We have 15 crystals that contain aluminium and want the one with a mean nearest-neighbour distance of 1.93 Å, allowing 0.03 Å. The mean nearest-neighbour distance is calculated with r2SCAN in VASP for one candidate at a time. The following table gives the known mean atomic mass for each candidate.

| candidate | mean atomic mass (u) |
|---|---|
| Al3In2Sb5 (Imm2) | 91.9 |
| Al4PN3 (Pm) | 22.6 |
| Al3As2N (P3m1) | 40.8 |
| AlIn2BAs4 (Pmm2) | 70.9 |
| ScAlN2 (Pca2_1) | 25.0 |
| TiAlPt4 (F-43m) | 142.5 |
| AlGa2Co3 (P4/mmm) | 57.2 |
| Al4TeS3 (Pm-3m) | 41.5 |
| Hf8Al4CN3 (P-3m1) | 99.4 |
| Al6Cu2Rh (P2/m) | 43.5 |
| AlNiCuAg (F-43m) | 64.3 |
| Ti6AlSnC2 (Fm-3m) | 45.7 |
| GaAl3As4 (Cm) | 56.3 |
| Al3Ga4Sb3N4 (Cm) | 55.8 |
| Ta5AlC6 (P-3m1) | 83.6 |

For crystals that contain aluminium, a higher mean atomic mass mostly goes with a larger mean nearest-neighbour distance, according to earlier results. This helps us decide which candidate to try.

For GaAl3As4, our first candidate, the calculation gives 2.45 Å.

Since we are above the target, we move to a lower mean atomic mass and try Al4PN3, with a mean atomic mass of 22.6 u. This gives 1.94 Å.

That meets the target of 1.93 Å within the tolerance, so this is the crystal we wanted.